Finding the shear strain between [11-20] and [1-100] at which Al3AsP2 (P3m1) reaches a chosen minimum direct gap

The aim here is to find the shear strain between [11-20] and [1-100] at which the minimum direct gap of Al3AsP2 (P3m1) reaches 2.36 eV, within 0.01 eV. This is done with calculations using LDA in CP2K. No settings other than 0, +1.12, +2.25 and +3.38 % can be used in the calculations.

The search starts at 0 %, where the result is 2.41 eV. Since the first result was too high and it came from the setting at the very end of the range, the search had to move in the only direction left. This led to +1.12 %, which gave 2.36 eV. With this value inside the tolerance, the search is finished.